**Matching a target density of states near the Fermi level within a set of crystals that contain lanthanum**

Among 11 crystals that contain lanthanum, we look for one whose density of states near the Fermi level comes to 0.685 states/eV per atom, with a tolerance of 0.020 states/eV per atom. We compute the density of states near the Fermi level candidate by candidate, using vdW-DF-cx in SIESTA. The crystal structures come from an earlier relaxation with PBEsol.

Before the search, we collect the known mean atomic mass of every candidate in a table.

```
candidate,structure,mean atomic mass (u)
LaGe2,I4/mmm,95
KLaRu2O6,P4/mmm,48
LaPt,Cmcm,167
LaB2C2,P4/mbm,37
La2AlFeO6,R-3,46
KLaNb2O6,P4/mmm,46
KLaNbRuO6,F-43m,47
LaB6,Pm-3m,29
La5SbN4,C2/m,87
KLaZrRuO6,F-43m,47
LaRu2P2,I4/mmm,81
```

Earlier results show a trend for crystals that contain lanthanum. When their mean atomic mass is higher, their density of states near the Fermi level is mostly higher as well, so I let this guide the choice.

For the first candidate, LaB6, we obtain 0.128 states/eV per atom.

This is below the target, so we pick a crystal with a higher mean atomic mass next: LaGe2, with a mean atomic mass of 95 u. It gives 0.507 states/eV per atom.

With the result below the target, we turn to a higher mean atomic mass. The candidate LaPt has a mean atomic mass of 167 u and gives 0.704 states/eV per atom.

This matches 0.685 states/eV per atom within the tolerance, so the search ends here after three runs.